### Strain along [001] under uniaxial stress required for a target mean nearest-neighbour distance in AlFeCo2 (Heusler)

A target mean nearest-neighbour distance of 2.4414 Å, with a tolerance of 0.0004 Å, is set for AlFeCo2 (Heusler). The required strain along [001] under uniaxial stress is located by calculations with r2SCAN in the unnamed plane-wave code. Runs are restricted to -3.6, -2.4, -1.2 and 0 %.

A first run is made at 0 % and gives 2.4504 Å.

Because stretching a crystal usually moves its atoms apart, and the value so far is too high, the search was moved to -2.4 %. A value of 2.4444 Å was found.

By linear estimate, the target should be reached at about -3.6 %. The next run is therefore made at -3.6 %, which gives 2.4416 Å.

This lies within the tolerance of the target, and the search is stopped here.